We look for a crystal with a formation energy of -3.3749 eV/atom, within 0.1000 eV/atom. There are 12 crystals that contain barium to choose from. Each candidate is calculated on its own, with PBEsol in VASP. Earlier calculations provide one more number per candidate, the volume per atom. See the table.

```json
[
  {"candidate": "Ba3Sr3Sn2S2 (P-4m2)", "volume per atom (Å³)": 38.42},
  {"candidate": "BaCdSn2 (Amm2)", "volume per atom (Å³)": 33.09},
  {"candidate": "BaSi2 (CdI2 type)", "volume per atom (Å³)": 24.44},
  {"candidate": "BaSn2PbO6 (Fm-3m)", "volume per atom (Å³)": 13.84},
  {"candidate": "BaY2PtO5 (Immm)", "volume per atom (Å³)": 14.56},
  {"candidate": "BaSc2ZrO6 (R32)", "volume per atom (Å³)": 13.08},
  {"candidate": "Cs2BaSnBr2Cl4 (I4/mmm)", "volume per atom (Å³)": 39.32},
  {"candidate": "Ba2ScBiO6 (P4/mmm)", "volume per atom (Å³)": 14.86},
  {"candidate": "BaZrSe3 (P6_3/mmc)", "volume per atom (Å³)": 27.15},
  {"candidate": "Ba2LaPO6 (Fm-3m)", "volume per atom (Å³)": 13.74},
  {"candidate": "Ba3TiMoO8 (R3m)", "volume per atom (Å³)": 16.36},
  {"candidate": "BaSrHfTiO6 (P4/nmm)", "volume per atom (Å³)": 13.20}
]
```

Which candidate comes next? For crystals that contain barium, earlier results help. A larger volume per atom there mostly means a higher formation energy.

1. For BaSn2PbO6, the first candidate, the formation energy is -1.8850 eV/atom.
2. The result is too high, so we go to a smaller volume per atom. The next candidate is BaSc2ZrO6 (volume per atom 13.08 Å³). We get -3.2774 eV/atom.

This matches the target of -3.3749 eV/atom. The search ends here.